### Matching a required Debye temperature within a set of crystals that contain oxygen

Calculations with HISS in the unnamed plane-wave code are used to find which of 8 crystals that contain oxygen has a Debye temperature of 706.76 K, within 10.00 K. They are made for one candidate at a time.

Previous calculations provide the volume per atom for all candidates. They are shown in the table that follows.

\begin{tabular}{lr}
\hline
candidate & volume per atom (Å³) \\
\hline
LuScV2O8 (I-4m2) & 12.1 \\
HfVSn2O8 (Immm) & 11.4 \\
VSnO4 (Cmmm) & 10.6 \\
HfSnO4 (Cmmm) & 12.1 \\
HfZn2SiO6 (R3) & 9.8 \\
Y3InO (Pm-3m) & 21.6 \\
CaGeO3 (cubic perovskite) & 10.2 \\
Ca2SiGeO6 (Fm-3m) & 9.6 \\
\hline
\end{tabular}

For crystals that contain oxygen, previous results indicate that the volume per atom and the Debye temperature tend to move in opposite directions, those with a larger volume per atom mostly having a lower Debye temperature. We use this to pick candidates.

1. The first candidate is CaGeO3, whose Debye temperature comes out as 797.99 K.
2. To bring the value down, we move to a larger volume per atom and take LuScV2O8, at 12.1 Å³. The calculation gives 494.68 K.
3. By a linear estimate the target should lie at a volume per atom of about 10.8 Å³. No remaining candidate is closer than VSnO4, at 10.6 Å³, and its result is 706.31 K.

Since the result is within the tolerance, the search has found its crystal.